At what biaxial strain in the (100) plane does the strain normal to the plane of PbS2 (I4/mcm) come to −1.2 %, give or take 0.1 %? This search answers the question with SCAN calculations run in VASP 6.6.1. Runs are available at -1, -0.5, +0.5 and +1 % and at no other settings.

A first calculation at +0.5 % returns −0.6 %. The value obtained so far is too high. Since a crystal that is stretched in a plane usually gets thinner across it, the next run uses +1 %, which gives −1.2 %. The result is close enough to the target of −1.2 %, and no further runs are needed.